One candidate at a time, PBE+D3(BJ) calculations in the unnamed plane-wave code give the density of 9 crystals with the antifluorite structure, until one reaches 8.2 g/cm³ within 0.2 g/cm³.

The known mean atomic mass of the candidates is as follows.

```
candidate  mean atomic mass (u)
Mg2Ge                     40.41
Li2O                       9.96
Mg2Si                     25.56
Al2Pt                     83.01
Na2S                      26.01
Mg2Sn                     55.77
Li2S                      15.31
Al2Au                     83.64
Be2C                      10.01
```

The choice of candidate follows a trend from earlier results for crystals with the antifluorite structure: where the mean atomic mass is higher, the density is mostly higher as well.

1. First calculated is Be2C. Its density comes out as 2.6 g/cm³.
2. To raise the result, the search moves to a higher mean atomic mass, choosing Al2Pt (83.01 u). Its result is 8.1 g/cm³.

The value meets the target 8.2 g/cm³ within the tolerance, so this crystal is the result of the search.